Adjusting share of Ta replaced by Bi to reach a target density of states near the Fermi level for Ta2NbN3 (P-6)

Search over share of Ta replaced by Bi for Ta2NbN3 (P-6): the density of states near the Fermi level should come to 0.228 states/eV per atom within 0.006 states/eV per atom. Calculations: PBE, the unnamed code. Only the settings 0, 8.33, 16.67 and 25 % are open for runs.

The first run, at 25 %, gives 0.251 states/eV per atom. First run at an extreme setting: the value is too high. All remaining settings lie on one side of it. Next is 16.67 %, with a result of 0.231 states/eV per atom. This is within the tolerance, so the search ends.